Searching crystals that contain gallium for a given maximum zone-centre phonon frequency without LO shift

Using UPET 0.3.1 with PET-OMat-S, the maximum zone-centre phonon frequency without LO shift is calculated for one of 9 crystals that contain gallium after another, until one comes within 20.0 cm⁻¹ of 341.8 cm⁻¹. From earlier calculations, the candidates have the following values of bulk modulus.

| candidate | bulk modulus (GPa) |
|---|---|
| YGaIn3N5 (R3m) | 119.8 |
| Ga3BiSbP (Imm2) | 47.1 |
| Al3GaB2P6 (P31m) | 96.4 |
| AlGaInSb3 (Imm2) | 42.2 |
| GaInBi2 (P3m1) | 32.2 |
| Ga6InSb4As3 (R3m) | 46.5 |
| GaInBiAs (Pmm2) | 39.6 |
| Mn6Ga2CN (P4/mmm) | 156.7 |
| AlGa2P2N (P3m1) | 89.2 |

In earlier results for crystals that contain gallium, the ones with a higher bulk modulus mostly had a higher maximum zone-centre phonon frequency without LO shift as well. This serves as a guide for the search.

1. First up is Mn6Ga2CN, with a result of 710.6 cm⁻¹.
2. Since the result is above the target, a crystal with a lower bulk modulus comes next. AlGa2P2N, at 89.2 GPa, gives 662.1 cm⁻¹.
3. To bring the value down, a crystal with a lower bulk modulus is needed. GaInBi2, with a bulk modulus of 32.2 GPa, gives 158.0 cm⁻¹.
4. A linear estimate based on the last two results gives a bulk modulus of about 53.0 GPa. Since Ga3BiSbP is nearest among those left, at 47.1 GPa, it is calculated next and gives 289.8 cm⁻¹.

Here the search comes to an end. Going by the rule that guided it and the results in hand, the crystal being sought would have a bulk modulus between 47.1 GPa and 89.2 GPa. None of the candidates still untried falls there. For reference, the closest result was 289.8 cm⁻¹, obtained for Ga3BiSbP.